What biaxial strain in the (100) plane gives AlIn3AsN3 (Pm) a volume per atom of 16.84 Å³, within 0.05 Å³? LDA calculations in CP2K provide the answer. The choice is limited to -1.2, 0, +1.2 and +2.4 %, since runs are possible only there.

The first result, at 0 %, is 16.46 Å³. The value so far is too low. Since stretching a crystal usually gives it more volume, the next setting is +2.4 %, which gives 16.99 Å³. A straight line through the last two runs reaches the target at about +1.7 %. The nearest available setting, +1.2 %, gives 16.73 Å³. The neighbouring settings +1.2 % and +2.4 % bracket the target of 16.84 Å³, but neither result lies within the tolerance. The closest is +1.2 %, with 16.73 Å³. A straight line between the two results reaches the target at about +1.7 %.